The density of NbW (Amm2) as a function of strain along [001] under uniaxial stress

The goal is a density of 13.671 g/cm³ for NbW (Amm2), within 0.004 g/cm³. We vary the strain along [001] under uniaxial stress and calculate with r2SCAN in VASP. Calculations are available only at -1.6, -0.8, 0, +0.8 and +1.6 %.

The search begins at 0 %, with a result of 13.663 g/cm³. The value so far is too low. Since stretching a crystal usually lowers its density, the next run uses -1.6 %. It gives 13.709 g/cm³. The results at -1.6 % and 0 % lie on either side of the target. A run at -0.8 % gives 13.684 g/cm³. Between the neighbouring settings -0.8 % and 0 %, the result passes through the target of 13.671 g/cm³. Neither setting is within the tolerance. The nearest result is 13.663 g/cm³ at 0 %. By linear interpolation, the target would be reached at about -0.30 %.